Task: find which of 8 crystals that contain iodine has an elastic constant C11 of 115.4 GPa, within 4.0 GPa. The elastic constant C11 is calculated for one candidate at a time, with PBE+D3(BJ) in GPAW 26.7.0.

Formation energy for each candidate, known from earlier calculations:

| candidate | structure | formation energy (eV/atom) |
|---|---|---|
| RhAsI | P3m1 | -0.28 |
| AsI3 | R-3 | -0.54 |
| NiICl | R3m | -0.52 |
| Sb2I3Cl3 | P31m | -0.81 |
| Be2PI | P3m1 | -0.26 |
| SnPbI6 | R3 | -0.77 |
| Mg2PI | R3m | -0.70 |
| BiI3 | P-31m | -0.80 |

The choice follows a trend seen in earlier results. For crystals that contain iodine, those with a higher formation energy mostly have a higher elastic constant C11.

BiI3 is calculated first and gives 24.7 GPa. Too low. Next is a crystal with a higher formation energy: RhAsI, at -0.28 eV/atom. It gives 115.0 GPa. This is the crystal that was looked for. The search ends after two runs.